Which of 11 films with (001) faces has an electron affinity of 4.37 eV, within a tolerance of 0.10 eV? To answer this, the electron affinity of individual candidates is calculated in turn with r2SCAN in VASP 6.6.1. Prior to these calculations, the crystal structures were relaxed with PBEsol. Values of the band gap, obtained in earlier calculations, are available for all candidates and are given below.

| candidate | crystal structure | film | band gap (eV) |
|---|---|---|---|
| CaMoO4(001) | – | 8 Å, O at the surface | 3.717 |
| NaBr(001) | rock salt | 11.9 Å | 5.134 |
| TiGe2O6(001) | C2 | 17.3 Å | 4.542 |
| NiWO4(001) | P2/c | 7.4 Å | 1.456 |
| MgS(001) | rock salt | 10.4 Å | 3.584 |
| RuSe2(001) | Pa-3 | 5.9 Å | 0.657 |
| CsI(001) | rock salt | 15.3 Å | 4.599 |
| Li2CO3(001) | C2/c | 11.2 Å | 5.774 |
| Ta2SbN5(001) | – | 10 Å, Sb at the surface | 0.778 |
| CaSe(001) | rock salt | 14.7 Å | 2.548 |
| SiGe2Br(001) | – | 10 Å, H-capped, Br at the surface | 1.002 |

Among films with (001) faces, a larger band gap has generally been found to accompany a smaller electron affinity in earlier results. The selection of candidates is guided accordingly. For CsI(001), the first crystal considered, the electron affinity comes out as 1.10 eV. This value is too low, so a crystal with a smaller band gap is considered next: Ta2SbN5(001), whose band gap is 0.778 eV. It gives 4.42 eV. The deviation from the target lies within the tolerance. This crystal is accordingly the one sought, found after two runs.